**On the strain along [0001] under uniaxial stress at which GaAlN2 (P3m1) attains a set maximum zone-centre phonon frequency without LO shift**

The search concerns GaAlN2 (P3m1): which strain along [0001] under uniaxial stress gives a maximum zone-centre phonon frequency without LO shift of 704.91 cm⁻¹, within 1.00 cm⁻¹? It is carried out with PBE in VASP. Calculations are possible at -2.25, -1.5, -0.75 and 0 % and at no other setting.

A first run at 0 % gives 684.80 cm⁻¹.

The result from the first run, made at one end of the settings, is too low. The search is thus confined to one side, and -0.75 % follows. The value obtained is 691.97 cm⁻¹.

A straight line through the two latest results meets the target at about -2.10 %. The setting -2.25 % is taken as nearest and gives 704.70 cm⁻¹.

This result lies within the tolerance, so no further runs are needed. Total: three runs.